Rh (fcc): finding the pressure that gives the wanted density

At what pressure does the density of Rh (fcc) reach 13.18 g/cm³, within 0.03 g/cm³? We answer this with PET-OMAD-S calculations in UPET. Keep the available settings in mind. They are 0, 3, 6 and 12 GPa, and nothing in between.

Our first setting is 3 GPa. It gives 12.83 g/cm³. With the value too low, we look to what we know: pressure raises the density. This points to 6 GPa, which gives 12.96 g/cm³. A straight line through the last two runs reaches the target at about 11.1 GPa. The nearest available setting is 12 GPa. It gives 13.18 g/cm³. This is close enough to the target of 13.18 g/cm³, and we stop after three runs.